Sought: the biaxial strain in the (001) plane that gives ScInSiGeO7 (P1) a volume per atom of 12.52 Å³, within 0.01 Å³. All runs were made with PBE in VASP. No settings other than -1, -0.5, 0, +0.5 and +1 % were considered in the calculations.

The first run, at 0 %, gives 12.64 Å³.

The next run used -1 %, which gave 12.52 Å³. This setting was chosen on the side indicated by physics, since stretching a crystal usually gives it more volume and the preceding value was too high.

The deviation from the target is within the tolerance. The search was therefore closed.